# Crystals that contain phosphorus: looking for a chosen band gap

Among 11 crystals that contain phosphorus, we want one whose band gap comes to 5.830 eV, within 0.200 eV. Calculations run one candidate at a time with PBEsol in GPAW. For the structures, we relied on a prior relaxation with PBE.

The following table gives the known mean atomic mass of each candidate.

| candidate | mean atomic mass (u) |
|---|---|
| In5AsP3N (Cc) | 76 |
| KNaPbPN (Pmm2) | 63 |
| BaMg2P2 (P-3m1) | 50 |
| Al2Ga2AsP3 (Cm) | 45 |
| Li3PO4 (Pmn2_1) | 14 |
| K2Cd2SbP (P3m1) | 76 |
| KNaP2O6 (R3) | 22 |
| CoAsP (P2_1) | 55 |
| Al2GaAs2P (Imm2) | 51 |
| Cu4Sn4AsP3 (P-43m) | 75 |
| Mg3Cd3P4 (P-42m) | 53 |

For crystals that contain phosphorus, earlier calculations suggest that the mean atomic mass and the band gap tend to move in opposite directions: a higher mean atomic mass mostly means a smaller band gap. That guides which candidate to try. First up is KNaPbPN, with a band gap of 0.000 eV. Too low a value calls for a lower mean atomic mass. The candidate Li3PO4, with 14 u, is calculated next and gives 5.799 eV. That fits the target of 5.830 eV, so this crystal is the answer.